At which biaxial strain in the (0001) plane does the mean nearest-neighbour distance of Cd2SeS (R-3m) come to 2.803 Å, to within 0.002 Å? This is answered here by PBE calculations using Quantum ESPRESSO. The available settings are restricted to -1.6, -0.8, 0, +0.8 and +1.6 %.

At 0 %, a value of 2.795 Å is obtained. A value that is too low has been obtained up to this point. Given that stretching a crystal usually moves its atoms apart, the next run is made at +1.6 %. The result is 2.812 Å.

From a straight line through the two latest points, the target is expected at about +0.75 %. A run at +0.8 %, the nearest possible setting, gives 2.803 Å. The result agrees with the target, 2.803 Å, to within the tolerance. The search is therefore stopped.